The task is to identify, among 12 point defects in crystals that contain tungsten, a crystal whose change in volume per atom equals 1.99 % within 0.20 %. Calculations are performed with r2SCAN+D3(BJ) in the unnamed plane-wave code for one candidate at a time. The table below gives, for each candidate, the distance to the site's neighbours obtained in earlier calculations.

```
candidate    crystal structure                      defect  mean distance to neighbours (Å)
W2Mo2Te5Se3                 Pm  Bi-doped, cell of 24 atoms                             2.84
WMo3Se3S5                   Pm   V-doped, cell of 24 atoms                             2.38
TaWMoS6                   P3m1  Te-doped, cell of 36 atoms                             2.71
WSe2                  P6_3/mmc  Ge-doped, cell of 54 atoms                             2.56
Ta2W2TeS7                 P3m1  Nb-doped, cell of 48 atoms                             2.59
NbWMo2S8                    Pm   P-doped, cell of 36 atoms                             2.41
NbWSe4                   P-6m2  Sb-doped, cell of 24 atoms                             2.70
ZnWO4                     P2/c  Ga-doped, cell of 24 atoms                             2.01
WS2                   P6_3/mmc  Te-doped, cell of 24 atoms                             2.54
ReW3SeS7                  P3m1  Te-doped, cell of 36 atoms                             2.71
WMoSe4                   P-6m2   S-doped, cell of 24 atoms                             2.41
WMoS4                       Cm  As-doped, cell of 36 atoms                             2.53
```

Since earlier results for point defects in crystals that contain tungsten show a larger change in volume per atom mostly accompanying a larger distance to the site's neighbours, this relation serves as a guide in the search.

1. For S-doped WMoSe4, with which the search opens, the result is -0.66 %.
2. The result is below the target, so we continue with Te-doped TaWMoS6, a candidate with a larger distance to the site's neighbours (2.71 Å), and obtain 2.14 %.

With this value inside the tolerance, the crystal sought has been found, and the search ends after two runs.